For AlP (zinc blende), the strain along [001] under uniaxial stress was sought at which the mean nearest-neighbour distance equals 2.3712 Å, within 0.0005 Å. The answer was obtained from PET-OMAD-S calculations in UPET. Only -2, -1, 0, +1 and +2 % are available as settings for these runs.

A value of 2.3688 Å was obtained from the first run, at 0 %.

The run so far gave a value that is too low, and stretching a crystal usually moves its atoms apart. This points towards +1 %, which was run next and gave 2.3714 Å.

This agrees with the target of 2.3712 Å within the tolerance. In total, two runs were made.

An interpolation between the runs places exactly 2.3712 Å at about +0.92 %.